Maximum zone-centre phonon frequency without LO shift of HfSi2SnO8 (I-4m2) as a function of biaxial strain in the (001) plane

For HfSi2SnO8 (I-4m2), which biaxial strain in the (001) plane gives a maximum zone-centre phonon frequency without LO shift of 979.87 cm⁻¹? Within 3.00 cm⁻¹ is close enough. Calculations with MACE-MPA-0 in MACE will tell. Runs are only possible at -3.6, -2.4, -1.2 and 0 %.

To begin, we take −2.4 %. This yields 1004.75 cm⁻¹. That is too high. One run cannot show which way to go, so we try a second setting, at −3.6 %. It gives 1031.70 cm⁻¹. A linear estimate from the last two points puts the target near −1.3 %. We run at −1.2 %, the closest setting on offer, and get 981.55 cm⁻¹. The result falls within the tolerance. No further runs are needed.

All of these runs are collected in the following table. They appear in the order they were carried out.

```
strain (%)	max. phonon at Γ, no LO shift (cm⁻¹)
-2.4	1004.75
-3.6	1031.70
-1.2	981.55
```